In this search, the setting that changes is the biaxial strain in the (11-20) plane, and the goal is a band gap of 4.28 eV for LaAlO3 (R-3c), within 0.02 eV. All runs use mBJ in VASP 6.6.1. Before these calculations, each structure was relaxed with another method, PBEsol. The calculations can only be carried out at a fixed set of settings, namely 0, +1, +2 and +3 %.

The first run, at 0 %, gives 4.54 eV. The first run already used a setting at one end of the available range, and its result came out too high. That leaves only settings on one side to try, so the next run uses +1 %. It gives 4.39 eV. If the result changed in a straight line, the target would lie at about +1.7 %. The run at +2 %, the nearest available setting, gives 4.29 eV. This is close enough to the target of 4.28 eV, so the search stops after three runs.